This section determines the biaxial strain in the (0001) plane that brings the strain normal to the plane of ZnPbBiCl (P-6m2) to 0.37 %, to within 0.07 %, using rev-vdW-DF2 as implemented in Quantum ESPRESSO 7.5. Calculations are available only at the settings -2, -1, +1 and +2 %.

The first run, at -2 %, gives 0.72 %.
At this stage the value was too high. It is known that a crystal that is stretched in a plane usually gets thinner across it. The search therefore turned to +1 %, and the result was -0.29 %.
A linear estimate from the last two results places the target near -1.0 %. The closest setting that can be used is -1 %, and it yields 0.35 %.
This meets the target of 0.37 % within the tolerance, and the search concludes after three runs.

The complete sequence of runs is shown in the table that follows, from first to last.

| strain (%) | normal strain (%) |
|---|---|
| -2 | 0.72 |
| 1 | -0.29 |
| -1 | 0.35 |